## Screening films with (010) faces for a target band gap

We seek a crystal with a band gap of 2.61 eV, within 0.20 eV, among 13 films with (010) faces. Each candidate is calculated in turn with r2SCAN, using GPAW 26.7.0. The table below lists the mean nearest-neighbour distance for each candidate. These values come from earlier calculations.

<table>
<tr><th>candidate</th><th>crystal structure</th><th>film</th><th>mean nearest-neighbour distance (Å)</th></tr>
<tr><td>W2Si3Ge(010)</td><td>Amm2</td><td>9.1 Å</td><td>2.5205</td></tr>
<tr><td>ZnSiAsP(010)</td><td>Cc</td><td>3.9 Å</td><td>2.2510</td></tr>
<tr><td>Mo2Si3Ge(010)</td><td>Amm2</td><td>9.1 Å</td><td>2.5447</td></tr>
<tr><td>WMoSi3Ge(010)</td><td>Amm2</td><td>6.8 Å</td><td>2.5381</td></tr>
<tr><td>Al3As2P(010)</td><td>Imm2</td><td>6.0 Å</td><td>2.3961</td></tr>
<tr><td>InCuSeS(010)</td><td>Cc</td><td>11.9 Å</td><td>2.3550</td></tr>
<tr><td>AlGaS3(010)</td><td>Cc</td><td>12.8 Å</td><td>2.2332</td></tr>
<tr><td>GeSnTe2(010)</td><td>Cm</td><td>10.7 Å</td><td>2.7905</td></tr>
<tr><td>CaF2(010)</td><td>Pmc2_1</td><td>16.7 Å</td><td>2.2479</td></tr>
<tr><td>CaCl2(010)</td><td>Pnnm</td><td>16.0 Å</td><td>2.7134</td></tr>
<tr><td>WMoSi4(010)</td><td>Cmmm</td><td>11.7 Å</td><td>2.5448</td></tr>
<tr><td>PdGe(010)</td><td>Pnma</td><td>7.0 Å</td><td>2.4546</td></tr>
<tr><td>NbW(010)</td><td>Cmmm</td><td>6.8 Å</td><td>2.7466</td></tr>
</table>

For films with (010) faces, the band gap has mostly decreased as the mean nearest-neighbour distance increased in earlier results. The choice of the next candidate follows this pattern. The first candidate is WMoSi4(010). Its band gap comes out as 0.00 eV. Too low a value calls for a smaller mean nearest-neighbour distance. The candidate InCuSeS(010), with 2.3550 Å, is calculated next and gives 0.78 eV. The target lies above this value. The next crystal should have a smaller mean nearest-neighbour distance, and AlGaS3(010), at 2.2332 Å, is chosen. Its result is 2.49 eV. With this result the sought crystal is found. The search is complete.